The task is to find which of 11 crystals of space group I-4m2 has a transverse speed of sound of 1.614 km/s, within 0.040 km/s. For this, the transverse speed of sound of one candidate after another is calculated with Stillinger-Weber, using LAMMPS.

For each candidate, the mean nearest-neighbour distance has been calculated before. The values are as follows.

| candidate | mean nearest-neighbour distance (Å) |
|---|---|
| Zn2HgTe3 | 2.6731 |
| Hg5Se4S | 2.6069 |
| Zn5Se2S3 | 2.3813 |
| Zn8Te4SeS3 | 2.4582 |
| ZnHg4S5 | 2.4824 |
| Hg3Se2S | 2.5886 |
| Zn3Te2Se | 2.5597 |
| Hg5Se2S3 | 2.5674 |
| Cd5Se2S3 | 2.5577 |
| CdHg4S5 | 2.5340 |
| Hg5TeSe2S2 | 2.6054 |

The choice of candidates can be guided by earlier results for crystals of space group I-4m2. In those, the transverse speed of sound was mostly lower when the mean nearest-neighbour distance was larger.

To begin with, the transverse speed of sound of Zn3Te2Se is calculated. It is 2.217 km/s. A larger mean nearest-neighbour distance should bring the value down, so Zn2HgTe3 is chosen, with 2.6731 Å. Its result is 1.641 km/s. With this crystal the target is reached, so no further candidates need to be calculated.